For CdZnS2 (P3m1), we search for the biaxial strain in the (11-20) plane at which the density equals 4.288 g/cm³ within 0.010 g/cm³. All runs use Stillinger-Weber in LAMMPS. The set of possible settings consists of 0, +1.5, +3 and +4.5 % and nothing in between.

At 0 %, the first calculation yields 4.534 g/cm³. The current result is too high. We use the fact that stretching a crystal usually lowers its density and choose +3 % as the next setting. This run gives 4.365 g/cm³. A linear estimate puts the target at about +4.4 %. The closest available setting is +4.5 %, which yields 4.294 g/cm³. The result meets the target 4.288 g/cm³ within the tolerance, and we stop here after three runs.

Here are all the runs from the steps above, listed in the order in which they run.

```
strain (%)  density (g/cm³)
0                     4.534
3                     4.365
4.5                   4.294
```